The aim is a mean nearest-neighbour distance of 3.023 Å (tolerance 0.001 Å) for Bi2TeSe (P3m1), to be reached by adjusting the biaxial strain in the (0001) plane. All runs are carried out with UPET at the PET-OMat-S+D3(BJ) level. Only the settings -1, 0, +1 and +2 % can be used for runs.

The initial run is carried out at 0 % and gives 3.016 Å.
So far the value is too low. It is known that stretching a crystal usually moves its atoms apart, and the search is therefore moved to +1 %, where 3.023 Å results.
With this result inside the tolerance, the search is complete after two runs.